## Finding the pressure that gives Rb2S (antifluorite) the wanted volume per atom

I want to find the pressure at which the volume per atom of Rb2S (antifluorite) reaches 33.56 Å³, within 0.40 Å³, using PBEsol calculations in ABINIT 10.8.3. I can only run the calculations at 0, 2, 4, 6 and 8 GPa.

At 0 GPa the result is 37.66 Å³.

The current value is too high, and pressure lowers the volume per atom. That points me to 2 GPa, which came out at 34.34 Å³.

Still short of the target after a step the right way. I tried 4 GPa, further on: 32.12 Å³.

No setting hits the target. 2 GPa and 4 GPa are neighbours, and 33.56 Å³ lies between their results, but neither is within tolerance. The closest is 2 GPa with 34.34 Å³. A straight line between the two reaches 33.56 Å³ at about 2.7 GPa.